ZrHfSiGeO8 (I-4m2): adjusting biaxial strain in the (001) plane to reach a chosen minimum direct gap

This section searches for the biaxial strain in the (001) plane that brings the minimum direct gap of ZrHfSiGeO8 (I-4m2) to 4.672 eV, within 0.010 eV. All runs use PBE in Quantum ESPRESSO 7.5. Our runs are limited to the settings 0, +1.2, +2.4 and +3.6 %.

The search starts at 0 %, where the result is 4.727 eV. I start at one end of the range, and the result is too high. This leaves settings on one side only. With +1.2 %, the value becomes 4.668 eV. The result falls within the tolerance, so no further run is needed.